We searched 13 crystals that contain fluorine for a formation energy of -0.8001 eV/atom within 0.1000 eV/atom, calculating one candidate at a time with PET-MAD-S 1.6 in UPET. The known mean atomic mass of each candidate:

| candidate | structure | mean atomic mass (u) |
|---|---|---|
| CsRbMg2F6 | P4/mmm | 38.1 |
| Na3ScF6 | P2_1/c | 22.8 |
| SnBiF | P-6m2 | 115.6 |
| AgSnF6 | P-1 | 42.6 |
| RbKZrF6 | P-3m1 | 36.6 |
| LiZnAlF6 | P312 | 23.7 |
| BaMgCl2F2 | R-3m | 45.1 |
| AgF | rock salt | 63.4 |
| AlSbP2F2 | P2/m | 41.4 |
| NaAgF2 | R-3m | 42.2 |
| KWN2F | P4/mmm | 54.0 |
| CaMgNF | I-4m2 | 24.3 |
| Ga2In2As3F3 | R3 | 65.1 |

For crystals that contain fluorine, earlier results mostly pair a higher mean atomic mass with a higher formation energy, and this guides the search.

1. First up is CaMgNF: -2.0574 eV/atom.
2. Since the value is too low, we pick BaMgCl2F2 with its higher mean atomic mass (45.1 u) and obtain -2.7542 eV/atom.
3. BaMgCl2F2 took the value further from the target despite its mean atomic mass, so the rule of thumb has limits here. We continue. Since the value is too low, we pick AgF with its higher mean atomic mass (63.4 u) and obtain -1.1587 eV/atom.
4. From a straight line through the last two points, the mean atomic mass should be near 67.5 u. We choose Ga2In2As3F3, with 65.1 u, and obtain -0.9749 eV/atom.
5. Too low. Next is SnBiF, with the higher mean atomic mass of 115.6 u, giving -0.7450 eV/atom.

The result is within tolerance, so this is the crystal sought, and the search ends after five runs.